Sought: the shear strain between [001] and [010] at which the mean nearest-neighbour distance of SnSiO4 (Cmmm) reaches 1.8336 Å, within 0.0008 Å. This is answered by calculations with PBEsol in VASP 6.6.1. Calculations are possible at 0, +2.25, +4.5 and +6.75 % and at no other setting.

First, 0 % is tried, giving 1.8393 Å. The result from the first run, made at one end of the settings, is too high. The search is thus confined to one side, and +2.25 % follows. The value obtained is 1.8335 Å. The target is reached within the tolerance, and the search is stopped.